Using CHGNet 0.3.0 in the chgnet package, we calculate the mean nearest-neighbour distance of 11 crystals that contain tellurium one at a time until one comes to 2.695 Å, within 0.030 Å.

We already have the mean atomic mass for all candidates. These values are listed here.

| candidate | mean atomic mass (u) |
|---|---|
| Sr3FeTeO7 (I4mm) | 47 |
| Sr3TeO6 (R-3) | 49 |
| MgCdTe2 (P3m1) | 98 |
| BeTe (zinc blende) | 68 |
| MnTe (NiAs type) | 91 |
| FeTe (NiAs type) | 92 |
| ZnCdHgTe3 (Imm2) | 127 |
| GeTe (NiAs type) | 100 |
| ZnCu2GeTe4 (I-42m) | 97 |
| Mg3Te2Se (Imm2) | 68 |
| LiGaTe2 (I-42d) | 83 |

We choose with a rule drawn from earlier results for crystals that contain tellurium: a higher mean atomic mass mostly means a larger mean nearest-neighbour distance.

Our first choice is ZnCdHgTe3. Its mean nearest-neighbour distance is 2.779 Å. That is too high, so next we take a crystal with a lower mean atomic mass: GeTe, whose mean atomic mass is 100 u. It gives 3.019 Å. Here the rule of thumb fails, since GeTe moves the result away from the target. We bear in mind that the mean atomic mass is not all that counts and continue. To bring the value down, we pick Mg3Te2Se, whose mean atomic mass of 68 u is lower. This yields 2.675 Å. Since the result lies within the tolerance, this is the crystal sought and no further candidates need checking.